Calculations with PBE in VASP 6.6.1 are used to find the strain along [0001] under uniaxial stress that gives NiHI (P6_3/mmc) a density of 5.744 g/cm³, with a tolerance of 0.006 g/cm³. Runs are available at -1.5, -0.75, 0, +0.75 and +1.5 % and at no intermediate or further settings.

The run at 0 % is the first and gives 5.716 g/cm³. It is known that stretching a crystal usually lowers its density. With the current value too low, this points to -1.5 % as the next setting. The run gave 5.780 g/cm³. The straight line through the two most recent results crosses the target at about -0.66 %. At -0.75 %, the nearest setting available, the result is 5.748 g/cm³. This meets the target within the tolerance. The search stops here, with three runs made in total.